The aim is to identify, from 11 films with (110) faces, a crystal whose ionisation energy equals 7.017 eV with a tolerance of 0.100 eV. Candidates are calculated one after another with SCAN in VASP. Structural relaxation was carried out beforehand at the r2SCAN level. For each candidate, the band gap is already available from earlier calculations and is reported below.

| candidate | crystal structure | film | band gap (eV) |
|---|---|---|---|
| SiC(110) | zinc blende | 7.7 Å, H-capped | 2.43 |
| Cd2Sn3O8(110) | C2/m | 10.9 Å | 1.44 |
| AlP(110) | zinc blende | 9.7 Å | 1.39 |
| Mg2C(110) | antifluorite | 15.3 Å | 0.85 |
| PaYO4(110) | I4_1/amd | 7.5 Å | 3.33 |
| Si2N2O(110) | Cmc2_1 | 18.9 Å | 4.27 |
| GeO2(110) | I-42d | 7.2 Å | 2.84 |
| ZnO(110) | rock salt | 15.1 Å | 0.50 |
| YN(110) | rock salt | 6.9 Å | 1.22 |
| GaAs(110) | zinc blende | 22.0 Å | 0.99 |
| SiO2(110) | C222_1 | 8.8 Å | 3.30 |

The choice of candidates is guided by the observation, from earlier results for films with (110) faces, that a larger band gap tends to coincide with a higher ionisation energy.

1. We begin with ZnO(110), for which the ionisation energy is 5.326 eV.
2. Since the result lies below the target, the next candidate should have a larger band gap. The choice is Cd2Sn3O8(110) (1.44 eV), giving 7.002 eV.

As this matches the target within the tolerance, the crystal sought has been found and the search terminates.